The question here is which biaxial strain in the (100) plane brings the mean nearest-neighbour distance of NaHO (Cmcm) to 1.4263 Å, within 0.0009 Å. I ran CHGNet 0.3.0 in the chgnet package to find it. The available runs cover -3.6, -2.4, -1.2 and 0 % and nothing in between.

Starting at -1.2 %, I obtain 1.4279 Å.

With the value too high, I used what is known from physics: stretching a crystal usually moves its atoms apart. That pointed me to -3.6 %, and the run gave 1.4229 Å.

The linear estimate from the last two points is -2.0 %. I take -2.4 % as the nearest available setting. It gives 1.4234 Å.

The search ends without a match. The target, 1.4263 Å, falls between the results for the neighbouring settings -2.4 % and -1.2 %, and neither of them is close enough. I list -1.2 % as the nearest, with 1.4279 Å. Interpolating linearly between the two, I would expect the target at about -1.6 %.